The task: among 10 crystals of space group P4mm, find one with an elastic constant C11 of 106.19 GPa, within 7.00 GPa. Each candidate takes a PET-OMAD-S calculation in UPET, run one after another.

The table below lists the mean nearest-neighbour distance of every candidate, taken from earlier calculations.

```
candidate     mean nearest-neighbour distance (Å)
Mg2ZnGeS4                                   2.558
Al7Cu3Ir2Ru2                                2.545
AlAg2Pt2As                                  2.548
BaTiAg2Sb4                                  2.933
PbTiO3                                      1.995
Sr2H2BrCl                                   2.671
InAg9AuSn                                   2.889
CsLuScAsC                                   2.593
Ti2Nb2CN3                                   2.109
TiAlAg2                                     2.780
```

Earlier results show a rule for crystals of space group P4mm: if the mean nearest-neighbour distance is larger, the elastic constant C11 is mostly lower. The choice follows this rule.

We start with TiAlAg2. Its elastic constant C11 comes out as 173.31 GPa.

This lies above the target. A crystal with a larger mean nearest-neighbour distance comes next, namely BaTiAg2Sb4 (2.933 Å), and the result is 78.69 GPa.

Draw a straight line through the last two results: it reaches the target at a mean nearest-neighbour distance of about 2.889 Å. Among those left, InAg9AuSn with 2.889 Å is nearest. Its result is 132.05 GPa.

Here the search finds nothing. Going by the results and by the rule that guided the search, the mean nearest-neighbour distance of the wanted crystal should lie between 2.889 Å and 2.933 Å. No untried candidate has a mean nearest-neighbour distance in that range. Of all results, the one for InAg9AuSn came closest, at 132.05 GPa.